The aim of this search is to find which of 11 films that contain gallium has an electron affinity of 3.4 eV, within 0.1 eV. The electron affinity is calculated with LDA in Quantum ESPRESSO for one candidate at a time.

Earlier calculations provide the band gap of each candidate, and the table below summarises them.

```
candidate              crystal structure                    film  band gap (eV)
GaInO3(10-10)                   P6_3/mmc                   8.6 Å          1.268
GaIn2AsP2(010)                      Imm2                  18.3 Å          0.731
Al2Ga2In2SbAs5(11-20)                  –  8 Å, Sb at the surface          0.915
Ga3SbAsP(100)                       Imm2                  10.1 Å          0.358
GaIn2As3(100)                      I-4m2                   4.2 Å          1.092
AlGaPN(11-20)                       P3m1                   3.5 Å          2.363
GaP(10-10)                      wurtzite                   6.6 Å          1.328
GaInAsN(11-20)                       R3m                   3.7 Å          1.731
GaInAsP(11-20)                       R3m                   6.1 Å          0.279
GaIn2P3(100)                        Imm2                   6.0 Å          0.412
Al3GaAsP3(11-20)                     R3m                   7.8 Å          1.159
```

For films that contain gallium, it is known from earlier results that the band gap and the electron affinity mostly move in opposite directions: those with a larger band gap tend to have a smaller electron affinity. This served as a guide in choosing.

As a starting point, Al3GaAsP3(11-20) is calculated, giving an electron affinity of 4.6 eV. The value exceeds the target, and the search therefore moves to a larger band gap. For AlGaPN(11-20), with a band gap of 2.363 eV, the result is 3.4 eV. This crystal is therefore the one that was sought, found after two runs.